The question here is at which share of S replaced by Te the formation energy of CsGaS2 (C2/c) reaches -0.89 eV/atom, within 0.02 eV/atom. It is answered with PBE calculations in VASP. Calculations for this entry are available only at 0, 25, 50, 75 and 100 %.

Starting at 100 %, the calculation gives -0.74 eV/atom. Too high at the extreme setting, so the next run moves inward. At 75 % the result is -0.81 eV/atom. Taking a straight line through the previous two runs, the target falls at about 46 %, and the closest setting that can be used, 50 %, produces -0.89 eV/atom. This result lies within the tolerance, and the search ends.